Volume per atom of Nb3B2 (P4/mbm) as a function of share of Nb replaced by Hf

This search varies the share of Nb replaced by Hf for Nb3B2 (P4/mbm). The target is a volume per atom of 14.53 Å³, give or take 0.09 Å³. The calculations use r2SCAN in VASP 6.6.1. Calculations can be done for 0, 16.7, 50, 83.3 and 100 % and for no other setting.

The search begins with a run at 83.3 %, which gives 14.18 Å³. The value is below the target. The direction is not yet known, so a second run follows at 16.7 %. It gives 12.92 Å³. Wrong direction. The next run goes to the other side, at 100 %, and yields 14.49 Å³. The result lies within the tolerance. No further runs are needed.